Out of 9 crystals that contain tantalum, one with an electronic permittivity of 6.91 is sought, within 0.09. Each candidate is calculated in turn with r2SCAN+D3(BJ) in the unnamed plane-wave code. Previous calculations provide the minimum direct gap for all candidates:

```
candidate,structure,minimum direct gap (eV)
TaNbIn2O8,P2,4.120
RbTaO3,cubic perovskite,3.005
TaCu3Se4,P-43m,2.196
LiTaO2,P6_3/mmc,2.144
LiTaO3,cubic perovskite,3.667
NaTaO2,P6_3/mmc,2.002
Ba2LaTaO6,C2/m,4.263
TaBO4,I4_1/amd,4.110
TaAgO3,cubic perovskite,2.677
```

In crystals that contain tantalum, as earlier results show, the electronic permittivity mostly falls as the minimum direct gap rises: a larger minimum direct gap goes with a lower electronic permittivity. This guides the search. The search starts with TaAgO3, which gives 5.77. Since the value is too low, NaTaO2 is chosen next for its smaller minimum direct gap, 2.002 eV. It gives 6.97. This crystal meets the target, which ends the search after two runs.